Searching crystals of four elements for a given effective electron mass

The aim is to find, among 11 crystals of four elements, one with an effective electron mass of 0.278 mₑ, within 0.030 mₑ. Candidates are calculated one by one with PBE in CP2K. Known values of the band gap, from earlier calculations:

```
candidate          band gap (eV)
Sr2ScTaO6 (C2/m)           3.350
Sc2GeSeS3 (Imm2)           0.487
Sr2HfTiO6 (P4/m)           2.356
MgScS2I (I-4m2)            1.934
Al7GaAs4P4 (Pmm2)          1.373
AlGa3As2P2 (R3m)           0.894
Li2NbOF5 (P3_1)            4.130
Ge2BiSbSe5 (Cm)            0.344
ScNbPb2O6 (Fm-3m)          2.469
MgZnGe2O6 (Cm)             1.685
HfGeSn2O8 (P2/m)           0.977
```

Among crystals of four elements, a larger band gap has mostly gone with a larger effective electron mass in earlier results. The choice follows this trend.

Starting with Sr2ScTaO6 gives 0.649 mₑ. Too high. Next comes ScNbPb2O6, with a smaller band gap of 2.469 eV. Result: 0.270 mₑ. This crystal meets the target of 0.278 mₑ, and the search ends after two runs.